I had 12 crystals with the rock-salt structure and wanted one with a volume per atom of 17.57 Å³, give or take 0.90 Å³. Using r2SCAN+D3(BJ)-ATM in the unnamed plane-wave code, I calculated the volume per atom for one candidate after another.

I started from the known mean atomic mass of each candidate:

```
candidate	mean atomic mass (u)
KF	29
NaI	75
NaH	12
YbO	95
TaC	96
MgS	28
CaTe	84
TiN	31
LaTe	133
LaSe	109
MgO	20
LiCl	21
```

To pick the next candidate, I leaned on a pattern seen in earlier results for crystals with the rock-salt structure: where the mean atomic mass is higher, the volume per atom is mostly larger as well.

First up is LiCl, with a volume per atom of 16.33 Å³. That is too low, so next comes a crystal with a higher mean atomic mass: KF, with 29 u. It gives 18.53 Å³. Fitting a straight line to the last two results suggests a mean atomic mass of about 26 u. The nearest remaining candidate, MgS with 28 u, gives 17.35 Å³. At 17.35 Å³, MgS hits the target. I needed three runs to get there.